For HfSe2 (single layer), the question is at which share of Se replaced by S the band gap reaches 1.10 eV, within 0.03 eV. Calculations with PBEsol in GPAW answer it one run at a time. Only the following settings can be computed: 0, 16.7, 66.7, 83.3 and 100 %.

At 83.3 %, the starting point, the result is 0.96 eV. This falls short of the target. One result alone cannot tell us the direction to go, so we try 66.7 % next and get 0.83 eV.

That step moved the result away from the target. Turning around, we try 100 % and get 1.10 eV. The target of 1.10 eV has now been reached closely enough, and the search finishes after three runs.